In this section, the share of Sb replaced by As was sought at which the lattice parameter a of MnSb (NiAs type) reached 4.087 Å to within 0.020 Å. The runs were made with PBE in GPAW. Calculations could be performed at 0, 25, 50, 75 and 100 %, and at these settings alone.

At 100 %, the first calculation yielded 3.654 Å. The opening run sat at the limit of the available settings and fell short of the target. With every remaining setting lying on one side, 75 % followed and gave 3.745 Å. Since the last step had moved toward the target without reaching it, the search went on to 50 %. This gave 3.837 Å. The previous step had fallen short of the target while going in the right direction, so 25 % was taken next. It gave 3.983 Å. The last two runs, joined by a straight line, pointed to about 7 %. The next run was therefore made at 0 %, the nearest setting available, and gave 4.086 Å. This result met the target of 4.087 Å within the tolerance, which ended the search after five runs.